**Identification of a crystal with a target longitudinal speed of sound among crystals of four elements**

The question to be answered is which of 16 crystals of four elements has a longitudinal speed of sound of 3.91 km/s, within 0.10 km/s. The longitudinal speed of sound is calculated for one candidate at a time with PET-OMat-S in UPET 0.3.1.

The table below lists the volume per atom of the candidates, taken from earlier calculations.

| candidate | structure | volume per atom (Å³) |
|---|---|---|
| In4SbAs2P | Amm2 | 30.5 |
| Si5Ge4PbC2 | Cm | 19.0 |
| ScVB2O6 | R-3 | 9.9 |
| HfAlSiC | R3m | 14.5 |
| TiNb5Co8Ag2 | P2/m | 14.1 |
| CoPtSiGe | Pm | 14.4 |
| Li2InPTe | P4/mmm | 22.0 |
| PtGeTeSe | P4/mmm | 21.7 |
| NiCuAuPt | Pmm2 | 14.1 |
| AlCoNiPt | Pmm2 | 12.7 |
| ZrNb2MoO8 | Pmm2 | 10.8 |
| Hf2NbCN2 | P-3m1 | 11.7 |
| LiMnSnO4 | Pmc2_1 | 11.7 |
| Cu3AsSeS3 | R3m | 19.5 |
| ZnInAsTe | R3m | 29.7 |
| Ta4Co4NiRu | P4/mmm | 14.0 |

Earlier results for crystals of four elements show a tendency for a larger volume per atom to go with a lower longitudinal speed of sound, and this tendency guides the search.

The first candidate chosen is ScVB2O6. Its longitudinal speed of sound is calculated as 8.69 km/s. The value lies above the target. A candidate with a larger volume per atom is therefore needed, and In4SbAs2P, with 30.5 Å³, is calculated, giving 3.86 km/s. This crystal is therefore the one sought, and the search is ended.